Among 14 crystals that contain germanium, we look for one with a volume per atom of 19.18 Å³ within 0.50 Å³, calculating candidates one at a time with PBEsol in VASP 6.6.1. Known values of mean atomic mass for the candidates are given below.

```
candidate   structure  mean atomic mass (u)
In2GeO2          C2/c                  66.9
Si6GeSn          P3m1                  45.0
Ge4SnSe4S        C2/m                  75.7
ZrV3Si2Ge2         Pm                  55.7
CoGe           P6/mmm                  65.8
BaGe6N8          Imm2                  45.7
ZrGe3O8          C2/m                  36.4
Si7Ge3Pb2          Cm                  69.1
GeSnO4          I-4m2                  42.6
Zr2SiGeO8        P3m1                  34.3
Si6Ge2PbC5        R3m                  41.5
ZrHf2GeO8        Cmmm                  54.1
Ba2GeSe2S2     P2_1/m                  81.3
ZnAl2GeN4          Pm                  31.0
```

For crystals that contain germanium, earlier results indicate that the volume per atom is mostly larger where the mean atomic mass is higher. This guides the choice.

We start with ZrHf2GeO8, whose volume per atom comes out as 11.69 Å³. Too low. The next candidate has a higher mean atomic mass: Ge4SnSe4S, at 75.7 u, gives 21.99 Å³. The straight line through the last two results reaches the target near a mean atomic mass of 69.8 u. The nearest candidate left is Si7Ge3Pb2 (69.1 u), with 23.06 Å³. Against the rule of thumb, Si7Ge3Pb2 moved the result away from the target. The mean atomic mass is evidently not the only factor, and the search goes on. Being too high, the result calls for a lower mean atomic mass. ZrV3Si2Ge2, with 55.7 u, gives 14.65 Å³. A straight line through the last two results puts the target at a mean atomic mass of about 62.9 u. Of those left, CoGe (65.8 u) comes nearest and gives 13.35 Å³. The result for CoGe moved away from the target, against the rule of thumb, so the mean atomic mass is not all that counts. The search continues. Since the result is too low, we turn to a higher mean atomic mass and take In2GeO2 (66.9 u). It gives 18.85 Å³. The search therefore ends here, with this crystal as the one sought.